We look for a mean nearest-neighbour distance of 2.6723 Å, within 0.0400 Å, among 15 crystals that contain sulfur. Each candidate is calculated in turn with PBEsol in VASP. For every candidate the mean atomic mass is known in advance. It is given in the table below.

```
candidate   structure  mean atomic mass (u)
MnMoSeS          P3m1                  65.5
Cu3PS4           P2_1                  43.7
Be4CdS5         I-4m2                  30.9
Cs2RbKS6           Cm                  58.3
TeSO6             R-3                  32.0
Pb5Te4S        I4/mmm                 157.8
Ga3In5S8           C2                  65.0
Ba2TeS           R-3m                 108.6
YTaS2O2          R-3m                  61.0
Mg5ZnS6          P31m                  31.6
Zn3HgTe2S2         Cm                  89.5
ZnCd3S4         P-4m2                  66.4
TiRe3Te4S4        R3m                 103.8
TaNbS5             Cm                  62.0
ZnHgTeS          Pmm2                 106.4
```

Earlier results for crystals that contain sulfur show that those with a higher mean atomic mass mostly have a larger mean nearest-neighbour distance. This guides the choice of the next candidate.

First calculated: TeSO6, giving 1.7032 Å. The value falls short, so the next choice is Ba2TeS, with a higher mean atomic mass of 108.6 u. It comes out at 3.2661 Å. Through the last two results a straight line suggests a mean atomic mass near 79.5 u. Zn3HgTe2S2, at 89.5 u, is the nearest of the remaining candidates and gives 2.4500 Å. A linear estimate through the last two points gives a mean atomic mass of about 94.7 u. The remaining crystal closest to that is TiRe3Te4S4, at 103.8 u. It comes out at 2.4665 Å. Below the target. Next is ZnHgTeS, with a mean atomic mass of 106.4 u, which is higher. The calculation gives 2.4905 Å. No crystal was found. Over five runs, the results narrowed the expected mean atomic mass to the range from 106.4 u to 108.6 u, and the rule used for the search points to the same range. None of the remaining candidates has a mean atomic mass there. ZnHgTeS came closest, with 2.4905 Å.